## Which of the crystals that contain bismuth has the wanted formation energy?

Out of 11 crystals that contain bismuth, which one has a formation energy of -0.95 eV/atom (within 0.09 eV/atom)? To find out, we calculated the formation energy for the candidates one after the other, using SevenNet-l3i5+D3(BJ) in SevenNet 0.13.0.

We start from the mean nearest-neighbour distances of the candidates, which were calculated before:

| candidate | structure | mean nearest-neighbour distance (Å) |
|---|---|---|
| Sn2Bi2O7 | Fd-3m | 2.1462 |
| ScBiO3 | P3m1 | 2.2229 |
| Li2BiCl5 | I4/m | 2.4329 |
| Cd3Bi2S2Cl8 | C2/m | 2.6203 |
| BiSb3Te4SeS | Cm | 2.9489 |
| Y2NbBiO7 | Imma | 2.1254 |
| BiSb3Te2Se4 | Pm | 2.8597 |
| ScBiO3 | cubic perovskite | 2.1900 |
| Sc2AlBiO6 | P-6m2 | 2.0410 |
| BiSbTe2S | C2/m | 2.8641 |
| BiSbS3 | R3m | 2.7301 |

To pick candidates, we used a trend from earlier results for crystals that contain bismuth. There, a larger mean nearest-neighbour distance mostly comes with a higher formation energy.

First we calculated BiSbTe2S: -0.22 eV/atom. This is too high, so next we tried a crystal with a smaller mean nearest-neighbour distance: Cd3Bi2S2Cl8, whose mean nearest-neighbour distance is 2.6203 Å. It gives -0.99 eV/atom. This matches -0.95 eV/atom within the tolerance, so the search is over.